The question is at which biaxial strain in the (001) plane the in-plane stress of GaInAs2 (P-4m2) reaches -0.696 GPa, within 0.100 GPa. It is answered by PBE+D3(BJ) calculations in CP2K. The runs are restricted to -1.5, -0.75, +0.75 and +1.5 %.

At +0.75 %, a value of 0.630 GPa is found in the first run. Because more stretching needs more tensile stress, a value that is too high indicates on which side the next setting should lie. The setting -0.75 % was taken and yielded -0.668 GPa. With this, the target of -0.696 GPa is met within the tolerance, and the search is ended.